Locating the biaxial strain in the (010) plane at which HfTiSi4 (Amm2) attains a given density

This section reports on a search for the biaxial strain in the (010) plane at which HfTiSi4 (Amm2) attains a density of 6.28 g/cm³, with a tolerance of 0.01 g/cm³. All runs use PBE in VASP 6.6.1. Runs are possible at -3.6, -2.4, -1.2 and 0 % and at no other settings.

The initial run was made at 0 % and produced 6.09 g/cm³. It is established that stretching a crystal usually lowers its density. Given that the value so far is too low, the next setting to examine is -2.4 %, and its result is 6.28 g/cm³. The search is therefore complete, having required two runs in total.